We now ask at which strain along [1-100] under uniaxial stress the mean nearest-neighbour distance of TaNbC2 (R-3m) reaches 2.2089 Å, to within 0.0010 Å, and we answer this with calculations using PET-OMAD-S in UPET. We should keep in mind that runs are possible only at -2.25, -1.5, -0.75 and 0 %.

At 0 %, the first calculation gives a value of 2.2166 Å. To correct a value that is too high, we use the fact that stretching a crystal usually moves its atoms apart. It points to -0.75 % as the next setting, for which we find 2.2112 Å. We are moving in the right direction but have not gone far enough. Continuing to -1.5 %, we obtain 2.2059 Å. No available setting meets the target of 2.2089 Å. It lies between the results for -1.5 % and -0.75 %, which are neighbours, but both miss the tolerance. Of these, -0.75 % comes closest with 2.2112 Å, and linear interpolation places the target at about -1.08 %.